This section searches 11 crystals of space group R3m for an effective electron mass of 0.423 mₑ, within 0.020 mₑ. Calculations are done individually with VASP, using PBEsol.

Values of band gap for each candidate, from earlier calculations, are listed below.

| candidate | band gap (eV) |
|---|---|
| NbAg3Te3Se | 0.95 |
| Zn3Cd2Te5 | 0.76 |
| Cs2SnBr3Cl3 | 1.76 |
| MgAlIn3CdO8 | 1.60 |
| NaAsBrN | 1.06 |
| AlGa6As3P4 | 0.97 |
| SnPbSeS | 0.71 |
| Y3AlInN5 | 0.94 |
| Be2Cd3Te5 | 1.05 |
| MgZnCd2Se4 | 0.89 |
| AlIn4As2P3 | 0.35 |

For crystals of space group R3m, earlier results indicate that a larger band gap mostly goes with a larger effective electron mass. The next candidate is chosen on this basis.

First run: AlGa6As3P4, with an effective electron mass of 0.099 mₑ. The result falls short of the target. The next candidate has a larger band gap: MgAlIn3CdO8 (1.60 eV), which gives 0.227 mₑ. Since the value is below the target, Cs2SnBr3Cl3 is chosen next for its larger band gap of 1.76 eV. It yields 0.421 mₑ. This is the required crystal. The search is complete after three runs.